Suppose we want a crystal with a maximum zone-centre phonon frequency without LO shift of 305 cm⁻¹, give or take 20 cm⁻¹, among 8 crystals of space group Fd-3m. We calculate the maximum zone-centre phonon frequency without LO shift of the candidates one by one with PET-MAD-S 1.6, using UPET 0.3.1.

We begin with what earlier calculations tell us: the bulk modulus of every candidate, shown in the table below.

```
candidate  bulk modulus (GPa)
In3Te4                   39.7
Zn3O4                   153.1
Al3S4                    82.7
Ga3Te4                   45.9
CsW2S6                   76.4
CsW2N6                   95.9
Al3Te4                   53.4
V2Pb2O7                 146.6
```

For crystals of space group Fd-3m, earlier results show that the bulk modulus and the maximum zone-centre phonon frequency without LO shift mostly rise together, so that a higher bulk modulus goes with a higher maximum zone-centre phonon frequency without LO shift. We used this trend to pick the next candidate.

We start with Ga3Te4. Its maximum zone-centre phonon frequency without LO shift is 177 cm⁻¹. That is too low. The next candidate should have a higher bulk modulus, so we choose CsW2S6, with 76.4 GPa, and obtain 483 cm⁻¹. A straight line through the last two results puts the target at a bulk modulus of about 58.7 GPa. Of the candidates left, Al3Te4 comes nearest, with 53.4 GPa, and it gives 310 cm⁻¹. That matches the target of 305 cm⁻¹, and so this crystal is the one sought. The search took three runs in total.